A crystal with a target substitution energy among fluorine-doped crystals that contain carbon

The question is which of 11 fluorine-doped crystals that contain carbon has a substitution energy within 0.1 eV of 4.0 eV. Calculations with SevenNet-l3i5 in SevenNet 0.13.0 are made for one candidate after another. The distance to the site's neighbours of each candidate is known from earlier calculations. The following table lists these values.

| candidate | crystal structure | defect | mean distance to neighbours (Å) |
|---|---|---|---|
| Zr3CN | R3c | F-doped, cell of 30 atoms | 2.413 |
| Ti3CN2 | P-3m1 | F-doped, cell of 24 atoms | 2.287 |
| Ta6CN2 | P-31m | F-doped, cell of 27 atoms | 2.286 |
| Ga2CO | R3m | F-doped, cell of 28 atoms | 2.338 |
| Hf3CN2 | C2/c | F-doped, cell of 36 atoms | 2.375 |
| Y2CO | R-3m | F-doped, cell of 28 atoms | 2.604 |
| Ti8C5 | R-3m | F-doped, cell of 26 atoms | 2.232 |
| Al4CO4 | Cmc2_1 | F-doped, cell of 36 atoms | 2.042 |
| Ti4C3N | Pm-3m | F-doped, cell of 32 atoms | 2.292 |
| Zr4C3N | Pm-3m | F-doped, cell of 32 atoms | 2.472 |
| C | – | F-doped, sheet, cell of 32 atoms | 2.040 |

Earlier results for fluorine-doped crystals that contain carbon show that those with a larger distance to the site's neighbours mostly have a lower substitution energy. This guides the choice of candidates.

Beginning with F-doped Ti3CN2, the calculated substitution energy is -0.4 eV. Since the result is too low, F-doped C is chosen next for its smaller distance to the site's neighbours of 2.040 Å. It yields 4.0 eV. The target was 4.0 eV, and this result lies within the tolerance. This crystal is therefore the one that was sought.